The goal is to find the pressure at which the lattice parameter c for Al2Ga2SbAs3 (Fmm2) comes to 11.471 Å, within 0.010 Å. I ran PBEsol calculations in VASP 6.6.1 at several settings. Keep in mind that runs are only possible at 0, 1, 2, 3 and 4 GPa, so the answer has to be one of those settings.

I started at 0 GPa and got 11.557 Å. The value so far is too high. Since pressure usually shortens the lattice parameters, the next setting to try is 2 GPa, which gave 11.446 Å. The target lies between the results at 0 GPa and 2 GPa, so the next run is at 1 GPa, in between. It gives 11.500 Å. That's where the search stops, with no setting inside the tolerance. The target, 11.471 Å, lies between what 1 GPa and 2 GPa give, and those two are neighbours. 2 GPa is the closer of the pair at 11.446 Å, and linear interpolation puts the crossing near 1.5 GPa.